**Searching crystals that contain silicon for a target minimum direct gap**

Among 11 crystals that contain silicon, the search looks for a minimum direct gap of 1.262 eV, within 0.200 eV. Each candidate receives its own calculation with r2SCAN in VASP 6.6.1. For each candidate, the mean nearest-neighbour distance is already known from earlier calculations:

| candidate | mean nearest-neighbour distance (Å) |
|---|---|
| TiSi3O8 (Cmmm) | 1.790 |
| Si6SnC7 (R3m) | 1.893 |
| Si3Ge2Sn (P3m1) | 2.410 |
| SiGeO4 (C222_1) | 1.641 |
| Si5GeN8 (Pm) | 1.736 |
| Si7GeC8 (Cm) | 1.887 |
| Si6Ge3Sn3N16 (P1) | 1.768 |
| SiGeO4 (I4_1md) | 1.785 |
| SiGe4Sn (P2_1) | 2.447 |
| ZnSiP2 (I-42d) | 2.280 |
| Si11Ge (P3m1) | 2.358 |

Earlier results for crystals that contain silicon show that those with a larger mean nearest-neighbour distance mostly have a smaller minimum direct gap. This guides the choice of candidates.

Si7GeC8 comes first and gives 2.658 eV. The result exceeds the target. The search moves to a larger mean nearest-neighbour distance and takes ZnSiP2 (2.280 Å), which gives 1.566 eV. The last two results, joined by a straight line, point to a mean nearest-neighbour distance of about 2.389 Å. Si3Ge2Sn (2.410 Å) lies nearest and gives 0.464 eV. A linear estimate from the last two results places the target near a mean nearest-neighbour distance of 2.316 Å. The closest candidate left is Si11Ge, at 2.358 Å, which yields 1.247 eV. This crystal meets the target of 1.262 eV, so no further candidate follows.